**Finding a suitable effective hole mass among crystals of space group Pmm2**

The aim is to find, among 13 crystals of space group Pmm2, a crystal whose effective hole mass is 0.342 mₑ to within 0.050 mₑ. Candidates were calculated one after another using PBE in CP2K.

Earlier calculations provide the minimum direct gap for every candidate, as given in the following table.

```
candidate,minimum direct gap (eV)
BaSrTi2O6,2.278
MgCd2SnS4,1.802
BaTiH2Se2,0.659
NbAlPb2O6,1.786
ZnCdSeS,0.835
ScTi2TlS6,0.691
Sr2HfPbO6,1.228
Zn3CdTeSe3,0.679
Al8AsP7,1.564
Al7GaAs4P4,1.373
Hf3TiSe8,0.541
CsLaTeSe,1.831
TaPb2BiO6,1.852
```

Within crystals of space group Pmm2, the minimum direct gap and the effective hole mass have mostly risen together in earlier results, those with a larger minimum direct gap having a larger effective hole mass. The next candidate is chosen accordingly.

1. The search begins with NbAlPb2O6, which gives 0.514 mₑ.
2. The next candidate is Al8AsP7, selected for its smaller minimum direct gap of 1.564 eV, since the previous value was too high. Its result is 0.337 mₑ.

This crystal meets the target within the tolerance and is the one sought.